## Matching a wanted phonon-limited resistivity at 300 K within crystals that contain vanadium: a computational search

This search covers 10 crystals that contain vanadium and targets a phonon-limited resistivity at 300 K of 26.34 μΩ cm within 1.00 μΩ cm. The phonon-limited resistivity at 300 K is calculated for each candidate in turn, with PBEsol in the unnamed plane-wave code. The table below lists the Drude plasma energy for every candidate, taken from earlier calculations.

```
candidate	structure	Drude plasma energy (eV)
ZrVN	P4/nmm	5.0
ZrTaVN3	P-6	3.2
ZrTaV2Ge2	P4mm	3.6
HfVWC2	R3m	4.2
VWC	I-4m2	3.9
ZrVWC2	R3m	4.2
Ta3VN2	P3m1	5.3
V3Mo2	R-3m	5.8
TiTaV2Ge2	P4mm	3.7
TaVW2	P4/mmm	7.8
```

For crystals that contain vanadium, earlier results suggest that the phonon-limited resistivity at 300 K is mostly lower where the Drude plasma energy is higher, and the search follows this trend.

1. Our first calculation, for HfVWC2, yields 20.24 μΩ cm.
2. The value is too low, and ZrTaV2Ge2, having a lower Drude plasma energy of 3.6 eV, is therefore examined. It gives 25.77 μΩ cm.

The search ends here, since this crystal is the one that matches 26.34 μΩ cm.